For In3Cu2 (C2/m), the question is what pressure gives a lattice parameter b of 3.1249 Å, within 0.0060 Å. Runs at different settings were calculated in the unnamed plane-wave code with PBEsol. No settings other than 0, 2.5, 5 and 7.5 GPa can be used in the calculations.

The search starts at 0 GPa, where the result is 3.2087 Å. Because pressure usually shortens the lattice parameters, and the value at this point is too high, it makes sense to move to 2.5 GPa. This run gave 3.1609 Å. The last two results suggest, using a straight line, that the target lies at about 4.4 GPa. The run at 5 GPa, the nearest available setting, gives 3.1210 Å. This meets the target of 3.1249 Å within the tolerance, and the search ends.